### Finding the thickness of a film with (110) faces that gives ZnSe (zinc blende) a chosen mean nearest-neighbour distance

The question here is which thickness of a film with (110) faces sets the mean nearest-neighbour distance of ZnSe (zinc blende) to 2.457 Å, within 0.001 Å, and we answer it with PET-OMat-S calculations in UPET 0.3.1. Only the settings 6.1, 10.1, 14.2 and 18.3 Å are open to calculation.

The search begins at 10.1 Å, where the result is 2.442 Å.

The value is too low. With only one run we cannot tell the direction, so we try 18.3 Å as well and obtain 2.457 Å. This is close enough to the target of 2.457 Å, which ends the search after two runs.